The question is which of 12 crystals that contain yttrium has a Young's modulus within 10.0 GPa of 315.5 GPa. PET-MAD-S 1.6 calculations in UPET are done for one candidate at a time. From earlier calculations, the formation energy of each candidate is known. The values are given in the following table.

```
candidate         formation energy (eV/atom)
LaYMgOs (F-43m)                        -0.05
YGaN2 (Cm)                             -1.10
Y2Al3As2 (C2/m)                        -0.75
YSc2AlN4 (R3m)                         -1.86
LuYP4C4 (P4/m)                          0.23
YMgAg (P6_3/mmc)                       -0.21
YSc4GaN6 (Cmmm)                        -1.76
BaCaY2Mg8 (P3m1)                       -0.10
YScAlN3 (C2/c)                         -1.69
Y6ScGaN8 (P2/m)                        -1.74
Y2ScInN4 (I-4m2)                       -1.51
Y2Sc3N5 (I4/mmm)                       -2.06
```

Among crystals that contain yttrium, a higher formation energy has mostly gone together with a lower Young's modulus in earlier results, and the choice was made accordingly.

YGaN2 is calculated first. Its Young's modulus is 131.9 GPa. The result is too low, so a crystal with a lower formation energy is chosen next: Y2Sc3N5, with -2.06 eV/atom. It gives 324.8 GPa. The search ends here, as this crystal fits the target. In total, two runs were made.